### Reaching a set in-plane stress in Ti2TaMo3 (Cmmm) by varying the biaxial strain in the (001) plane

The question is which biaxial strain in the (001) plane gives Ti2TaMo3 (Cmmm) an in-plane stress of -4.1 GPa, to within 0.4 GPa. I answered it with PET-OMAD-S calculations in UPET. Runs are only available at -2, -1, +1 and +2 %.

First run at +1 %, result 1.9 GPa.

More stretching needs more tensile stress. With the current value too high, that points to -1 %, and the run there gives -2.0 GPa.

A linear estimate from the last two runs points to about -2.1 %, so I ran the nearest setting, -2 %: -4.0 GPa.

That meets the target of -4.1 GPa within the tolerance, so no further runs are needed.